Target: a lattice parameter a of 3.228 Å for ZnO (wurtzite), to within 0.002 Å. Variable: share of O replaced by N. Calculations: PBEsol, VASP. Calculations are available only at 0, 5.56, 12.5 and 25 %.

An initial calculation at 25 % gives 3.198 Å.

The value from the first run, taken at the outermost setting, was too low. This left one side of the range open, and 12.5 % was tried next, with the result 3.225 Å.

Right direction, insufficient step. Continuing to 5.56 % gives 3.229 Å.

This meets the target within the tolerance. No further runs were made.

Interpolation between the runs puts the exact value of 3.228 Å at about 7.29 %.